For K4SeS (R-3m), we search for the strain along [0001] under uniaxial stress that gives a mean nearest-neighbour distance of 3.2286 Å, with a tolerance of 0.0020 Å. The calculations use r2SCAN+D4 in VASP. The settings we are able to run are -1.6, -0.8, 0, +0.8 and +1.6 %, and no others.

Starting at -1.6 %, we obtain 3.2067 Å. A value that is too low has to be corrected, and because stretching a crystal usually moves its atoms apart, the correction means going to -0.8 %. That run gives 3.2139 Å. Drawing a straight line through the last two results, the target lies near +0.83 %. The nearest available setting, +0.8 %, gives 3.2297 Å. This value is close enough to the target, and we stop after three runs.